The task is to find the pressure that gives SrTiO3 (cubic perovskite) a volume per atom of 10.8 Å³, to within 0.1 Å³. The runs use PBEsol in VASP. Calculations are available only at the following settings: 0, 5, 10 and 20 GPa.

The first run, at 0 GPa, gives 11.8 Å³. So far the result is too high. It is known that pressure lowers the volume per atom. The search therefore continues with 5 GPa and obtains 11.5 Å³. Drawing a straight line through the last two results puts the target near 16.7 GPa. At the nearest setting, 20 GPa, the result is 10.8 Å³. The result is close enough to the target of 10.8 Å³, and the search stops here.